Which of 13 crystals that contain indium has a band gap of 1.48 eV, within 0.06 eV? To find out, the band gap is calculated with HSE06+D3(BJ) in VASP, one candidate at a time. The crystal structures used here had previously been brought to equilibrium with r2SCAN+D3(BJ). What is known beforehand is the mean atomic mass of each crystal, listed in the table below.

| candidate | structure | mean atomic mass (u) |
|---|---|---|
| In2Se3 | R-3m | 93.3 |
| InH2N | P3m1 | 32.7 |
| Mg2In2Te2Se3 | P-3m1 | 85.6 |
| Mg2In2Te2O3 | P-3m1 | 64.6 |
| In2SeS | R3m | 85.2 |
| GaIn3S4 | Cm | 67.8 |
| InS | P6_3/mmc | 73.4 |
| In5BiSe9 | Cm | 99.6 |
| InSe | P6_3mc | 96.9 |
| AlIn7Te8 | Cm | 115.7 |
| GaInSe2 | Cm | 85.6 |
| InTe | P-6m2 | 121.2 |
| AlIn3Se4 | Cm | 85.9 |

Earlier results for crystals that contain indium offer a useful guide: among them, a higher mean atomic mass mostly goes with a smaller band gap. That pattern shapes the choice of which candidate to try.

The first candidate is In5BiSe9, and its band gap comes out at 1.36 eV.

Being too low, the result points towards a lower mean atomic mass, so InSe is tried next. Its mean atomic mass is 96.9 u, and it yields 1.17 eV.

InSe breaks the rule of thumb by moving away from the target, so more than the mean atomic mass must be at work. The search continues nonetheless. Since the value is below the target, the search moves to a crystal with a lower mean atomic mass, namely AlIn3Se4 (85.9 u), which gives 1.50 eV.

The result sits close enough to the target to settle the matter, and the search ends with this crystal after three runs.